Problem: at which pressure does the density of MgTa2O6 (P4_2/mnm) reach 7.563 g/cm³, within 0.030 g/cm³? We answer this with calculations using SevenNet-0 in SevenNet 0.13.0. Only the settings 0, 4, 8, 12 and 16 GPa are available for the calculations.

The first run is at 4 GPa. It gives 7.755 g/cm³. Physics helps here: pressure raises the density. The current value is too high. So we move to 0 GPa. Its result is 7.583 g/cm³. The tolerance is met. The search took two runs.